Selecting among crystals that contain hafnium by maximum zone-centre phonon frequency without LO shift

We seek, among 12 crystals that contain hafnium, a crystal whose maximum zone-centre phonon frequency without LO shift equals 836 cm⁻¹ to within 20 cm⁻¹, calculating the maximum zone-centre phonon frequency without LO shift of each candidate in turn with MACE using MACE-MPA-0+D3(BJ).

The mean atomic mass of every candidate is already known and is listed in the following table.

| candidate | structure | mean atomic mass (u) |
|---|---|---|
| BaSrHf2O6 | R3m | 68 |
| HfGeO4 | P-42_1m | 53 |
| BaHfTiSnO6 | F-43m | 58 |
| Sr2HfPbO6 | P4/mmm | 66 |
| HfSi2SnO8 | P2 | 40 |
| HfSnSe2S2 | P2/m | 87 |
| CaSc2HfO6 | P4/mmm | 40 |
| MgZrHfPbO6 | I-4 | 60 |
| HfO2 | I4_1/amd | 70 |
| KHf2BiO6 | Amm2 | 70 |
| Hf3Ge3N8 | Imm2 | 62 |
| HfSn3Se3S5 | Pm | 78 |

Since earlier results for crystals that contain hafnium show that those with a higher mean atomic mass mostly have a lower maximum zone-centre phonon frequency without LO shift, the mean atomic mass of each candidate offered a guide to where its maximum zone-centre phonon frequency without LO shift would lie.

Beginning with HfSn3Se3S5, one obtains a maximum zone-centre phonon frequency without LO shift of 319 cm⁻¹.

Too low a result leads next to CaSc2HfO6, whose mean atomic mass of 40 u is lower, and the calculation gives 834 cm⁻¹.

This crystal is therefore the one that was sought, and the search ended there.